Finding the pressure that gives Ge5TeSe4 (C2/m) the volume per atom we want

The question here is at which pressure the volume per atom of Ge5TeSe4 (C2/m) reaches 22.816 Å³, within 0.040 Å³. We'll answer it with PET-OMat-S calculations in UPET 0.3.1. Keep in mind that the choices are 0, 0.5, 1, 1.5 and 2 GPa. We can't do a run at any other setting.

Starting at 0 GPa, we get 23.664 Å³. The value so far is too high, and we know that pressure lowers the volume per atom. That points us to 0.5 GPa, which gives 23.425 Å³. A linear estimate based on the last two runs says about 1.77 GPa. The nearest setting we have is 2 GPa, giving 22.792 Å³. So we're within the tolerance, and that ends the search.